### RbNaLi2O2 (Pmn2_1): volume per atom as controlled by strain along [001] under uniaxial stress

Target: a volume per atom of 16.02 Å³ ± 0.02 Å³ for RbNaLi2O2 (Pmn2_1). The setting varied is strain along [001] under uniaxial stress, and each run is a PBEsol calculation in VASP. The available settings are limited to -1.2, 0, +1.2 and +2.4 %.

The first run, at 0 %, gives 15.70 Å³.

The current value is too low, and stretching a crystal usually gives it more volume. The search therefore continued with +2.4 %, which produced 16.03 Å³.

The result falls within the tolerance, which completes the search.